The task is to find which of 13 crystals that contain antimony has a band gap of 0.4 eV, within 0.1 eV. Single-candidate runs with r2SCANh in VASP 6.6.1 are used. Lattice parameters and atomic positions come from an earlier relaxation with r2SCAN.

Each candidate is listed with its mean atomic mass, which is already known.

```
candidate        structure  mean atomic mass (u)
AlGa4InSb6            P3m1                  95.9
LuNiSb        half-Heusler                 118.5
Al3Ga3Sb2As4            Cm                  69.4
AlGa5Sb2As4             P1                  76.6
LiCdSb              P6_3mc                  80.4
Al5GaSb2As4             Cm                  62.3
LiZnSb              P6_3mc                  64.7
GaIn5Sb6                Cm                 114.5
In4SbP3              P-43m                  84.2
Zn2Sn2SbAs3             C2                  89.3
Be2GeSnSb4             I-4                  87.1
NaSrSb        half-Heusler                  77.5
AgSbO3                 R-3                  55.5
```

The selection uses a trend seen in earlier results for crystals that contain antimony: a higher mean atomic mass mostly comes with a smaller band gap.

First, AlGa4InSb6 is calculated, giving 0.6 eV. Above target, so the next choice is GaIn5Sb6, with a higher mean atomic mass of 114.5 u. It yields 0.3 eV. This meets the target within the tolerance, and the search among the crystals ends here.